### Setting the lattice parameter b of Mg3ZnO4 (Cmmm) through the share of O replaced by S

For Mg3ZnO4 (Cmmm), the share of O replaced by S is sought at which the lattice parameter b equals 9.20 Å within a tolerance of 0.02 Å. The calculations use BLYP+D3 in SIESTA 5.4.2. At settings other than 0, 25, 50 and 100 %, no runs could be done.

The first run, at 50 %, gives 9.27 Å.

This value is too high. Since a single run does not indicate in which direction to proceed, a second run is made at 0 %. It gives 8.50 Å.

The target lies between the results at 0 % and 50 %. The next run is therefore at 25 %, between the two, and gives 9.21 Å.

With this value the tolerance is met, and the search is complete.

The interpolated setting for exactly 9.20 Å is about 24.6 %.

The following table records each run in the sequence in which it was made.

| share replaced (%) | b (Å) |
|---|---|
| 50 | 9.27 |
| 0 | 8.50 |
| 25 | 9.21 |